Which biaxial strain in the (100) plane gives GaAlN2 (Cm) an effective hole mass of 0.633 mₑ, within 0.005 mₑ? We address this with PBEsol calculations in Quantum ESPRESSO 7.5. Calculations are available only at -0.75, 0, +0.75 and +1.5 %.

We start at +0.75 %. This gives 0.541 mₑ.
This value is too low. One run does not show the direction, so we try +1.5 %. It gives 0.528 mₑ.
The step moved the value away from the target. A run at -0.75 %, on the opposite side, returns 0.636 mₑ.
This agrees with the target within the tolerance, and the search ends.
By interpolation, the setting for exactly 0.633 mₑ is about -0.703 %.